Question: at which pressure does the lattice parameter a of Al3Pt2 (P-3m1) reach 4.0980 Å, within 0.0060 Å? Calculations with LDA in SIESTA answer it. Runs are available only at 0, 4, 8, 12 and 16 GPa.

The search starts at 8 GPa. The result is 4.1231 Å. Current value: too high. It is known that pressure usually shortens the lattice parameters. That points to 16 GPa, which gives 4.0693 Å. The last two runs, joined by a straight line, point to about 11.7 GPa. The closest available setting is 12 GPa, which gives 4.0948 Å. This is within the tolerance. The search ends.